Among 10 crystals of three elements, we are looking for a mean nearest-neighbour distance of 2.005 Å, within 0.040 Å, calculating one candidate after another with PET-OMAD-S in UPET.

The mean atomic mass is already known for every candidate and is listed below.

| candidate | mean atomic mass (u) |
|---|---|
| TaSi5Ge6 (Pmm2) | 63.10 |
| AlBSb2 (R3m) | 70.33 |
| LuYIn6 (P4/mmm) | 119.10 |
| LaY2Se3 (Immm) | 92.27 |
| NbWC (Pmn2_1) | 96.25 |
| SrPdTe (I4_1md) | 107.21 |
| Si5GeN8 (Cc) | 23.22 |
| Ta2NbIr (Heusler) | 161.76 |
| Na4PbO4 (P-1) | 40.35 |
| Si3Ge3N8 (P31c) | 29.59 |

Among crystals of three elements, a higher mean atomic mass has mostly gone with a larger mean nearest-neighbour distance in earlier results, so that is our guide here.

Our first calculation, for Si3Ge3N8, gives 1.764 Å. To bring the value up to the target, we chose a crystal with a higher mean atomic mass, namely TaSi5Ge6 at 63.10 u. The result is 2.409 Å. From the last two points, a straight line suggests a mean atomic mass of about 42.11 u. We picked Na4PbO4, the closest remaining candidate at 40.35 u, and got 2.192 Å. Here is where things stand: no remaining candidate has a mean atomic mass between 29.59 u and 40.35 u, which is the window the results and the search rule point to. The nearest value we found was 2.192 Å, for Na4PbO4. That closes the search.